# Finding a crystal with a set mean nearest-neighbour distance among crystals that contain calcium

Here the question was which of 12 crystals that contain calcium reaches a mean nearest-neighbour distance of 2.54 Å, to within 0.02 Å. The candidates were done one after another with MACE-MPA-0 in MACE. Before starting, we already had the mean atomic mass for all candidates, given in the following table.

| candidate | structure | mean atomic mass (u) |
|---|---|---|
| CaTi2PbO6 | P4mm | 43.90 |
| CaZnSO | Pmm2 | 38.38 |
| CaSnB2O6 | R-3 | 27.64 |
| Ca3Au8 | Im-3m | 154.18 |
| Ca2Ti2SO5 | Fmm2 | 28.79 |
| Ca2Cr2O5 | Pbam | 29.35 |
| CaZrIr6Si4 | P6/mmm | 116.41 |
| Ca2TaBiO6 | Amm2 | 56.61 |
| CaTiSO2 | P3m1 | 30.40 |
| Ca2Si2AsP2Cl3 | Cm | 37.95 |
| SrCa3As2H2 | Fmmm | 44.96 |
| Ca3HfTi2O9 | P-3m1 | 35.90 |

A helpful pattern from earlier work on crystals that contain calcium is that those with a higher mean atomic mass mostly have a larger mean nearest-neighbour distance. We can use that to decide which candidate to try.

I started with Ca3HfTi2O9, which gives 2.07 Å. This is less than the target, which points toward a higher mean atomic mass. CaZrIr6Si4, with 116.41 u, gives 2.54 Å. This crystal is the answer, since its result is within the tolerance of the target.